Search over the biaxial strain in the (10-10) plane for SiC (wurtzite), target strain normal to the plane -0.25 %, tolerance 0.03 %. Method PBE, program GPAW. Settings that can be run are limited to -1, -0.5, +0.5 and +1 %.

At +0.5 % the first run gives -0.15 %.

Value too high at this point. Because a crystal that is stretched in a plane usually gets thinner across it, the correction points toward +1 %. Run at +1 %: -0.30 %. Between +0.5 % and +1 % there is no further setting, and the target -0.25 % lies between their results without either being within tolerance. Nearest result: -0.30 %, from +1 %. Estimated crossing by straight line: about +0.83 %.